### Tuning the density of states near the Fermi level of NbN (WC type) through the thickness of a film with (11-20) faces

We look for the thickness of a film with (11-20) faces that brings the density of states near the Fermi level of NbN (WC type) to 0.63 states/eV per atom, with a tolerance of 0.01 states/eV per atom. The calculations use LDA as implemented in Quantum ESPRESSO 7.5. The calculations are limited to a fixed set of settings, namely 5.8, 7.3, 8.7 and 10.2 Å.

A first calculation at 10.2 Å yields 0.47 states/eV per atom. Next came 7.3 Å, which gave 0.57 states/eV per atom. It was chosen because the first run, made at the outermost setting, had produced a value that was too low, leaving only the settings on one side.

That moved toward the target without reaching it, so the next run goes further, to 5.8 Å, and gives 0.62 states/eV per atom. This meets the tolerance, and the search ends here, having taken three runs in total.